Finding the biaxial strain in the (10-10) plane that gives Ge3N4 (P31c) the desired band gap

Calculations with PBEsol in the unnamed code were used to determine at which biaxial strain in the (10-10) plane the band gap of Ge3N4 (P31c) comes to 2.299 eV, within 0.010 eV. Runs are available at -2, -1, 0, +1 and +2 % and at no other settings, which means the setting in question can only be one of these.

The initial run is made at 0 % and gives 2.188 eV. The result falls short of the target, and a second point is needed to tell which way to move. At -1 %, the value is 2.258 eV.

A straight line through the last two runs reaches the target at about -1.6 %, so the nearest available setting, -2 %, is taken next and gives 2.295 eV. This satisfies the tolerance, and the search is complete.

The table below lists every run described above, in the order in which it was carried out.

| strain (%) | band gap (eV) |
|---|---|
| 0 | 2.188 |
| -1 | 2.258 |
| -2 | 2.295 |